Goal: find the strain along a shortest lattice vector under uniaxial stress at which the band gap of In2SeS (single layer) reaches 1.46 eV, within 0.02 eV. Calculations with PBE in VASP 6.6.1 answer this. The settings open to us are limited to 0, +1.2, +2.4 and +4.8 %.

Run one is at 0 % and gives 1.57 eV.

Result too high at the extreme setting used first. Only one side is left to try, starting with +1.2 %: 1.49 eV.

The last change moved toward the target without reaching it, so +4.8 % is next and gives 1.25 eV.

With the target between the values at +1.2 % and +4.8 %, the run at +2.4 % gives 1.41 eV.

Neither +1.2 % nor +2.4 % is within the tolerance, although 1.46 eV falls between their results and no available setting lies between them. Best: +1.2 %, 1.49 eV. Interpolating linearly gives about +1.6 %.